Pressure needed to reach a target density in Be (hcp)

We look for the pressure at which the density of Be (hcp) equals 2.05 g/cm³, allowing a tolerance of 0.01 g/cm³. The answer comes from calculations with PBEsol in VASP. Keep in mind that runs exist only for 0, 2.5, 5 and 10 GPa, so the answer must be one of these settings.

At 0 GPa, the starting point, the result is 1.91 g/cm³. The value so far is too low. Since pressure raises the density, the next setting to try is 5 GPa, which gives 1.98 g/cm³. A linear estimate from the last two results puts the target near 10.0 GPa. We run the closest available setting, 10 GPa, and obtain 2.05 g/cm³. Since this lies within the tolerance, the search is finished.